We search 9 crystals that contain indium for one with a density of states near the Fermi level of 0.387 states/eV per atom to within 0.010 states/eV per atom, running vdW-DF-C09 calculations in SIESTA 5.4.2 one candidate at a time. Earlier work has given us the mean nearest-neighbour distance for all candidates, shown in the following table.

```
candidate,structure,mean nearest-neighbour distance (Å)
InSb,R-3m,3.043
Ga2InCu,P4/mmm,2.905
InAg7AuBi,Pm,2.860
In8AuPd,C222,2.792
Sc3In,Cu3Au type,3.156
In2Cu3Bi,Amm2,2.653
InCuAg2,P4/mmm,2.821
InCu7,Fm-3m,2.611
In2NiCuAg4,Pmm2,2.786
```

We let earlier results for crystals that contain indium guide the choice. In those, the ones with a larger mean nearest-neighbour distance mostly have a higher density of states near the Fermi level. Our first calculation is for Sc3In, and it gives a density of states near the Fermi level of 1.763 states/eV per atom. We need to come down, so we try a smaller mean nearest-neighbour distance: InCu7 at 2.611 Å, which gives 0.234 states/eV per atom. A straight line through the last two results puts the target at a mean nearest-neighbour distance of about 2.666 Å. Of the crystals left, In2Cu3Bi comes nearest, at 2.653 Å, and gives 0.339 states/eV per atom. Too low. We move to In2NiCuAg4, whose mean nearest-neighbour distance is larger at 2.786 Å, and get 0.392 states/eV per atom. That meets the target of 0.387 states/eV per atom, and this crystal is the one we were after.